### On the share of P replaced by Sb needed for a given lattice parameter b in NaMgP (P6_3mc)

Which share of P replaced by Sb gives NaMgP (P6_3mc) a lattice parameter b of 7.404 Å, within 0.040 Å, is determined here by calculations with PBEsol in the unnamed code. Runs could be performed at 0, 25, 50, 75 and 100 % and at no other settings.

Starting at 75 %, the value obtained is 8.007 Å. This is too high, and one run does not show which way to go, so a second run is made at 25 %. It gives 7.615 Å. Further along, at 0 %, the value becomes 7.417 Å, the previous step having been too short. That result is within the tolerance, and no further runs were needed.